The question taken up next concerns Ni4N (Pm-3m): which biaxial strain in the (110) plane gives it a density of 8.268 g/cm³, to within 0.007 g/cm³? It is settled by calculations with PBEsol in GPAW 26.7.0. Calculations are available at -1, -0.5, 0, +0.5 and +1 % and at no other settings.

Starting at 0 % gives a value of 8.308 g/cm³. So far the result is too high. It is known that stretching a crystal usually lowers its density, and this points the search toward +0.5 %. The value there is 8.273 g/cm³. The target of 8.268 g/cm³ is thereby met within the tolerance, after two runs in all.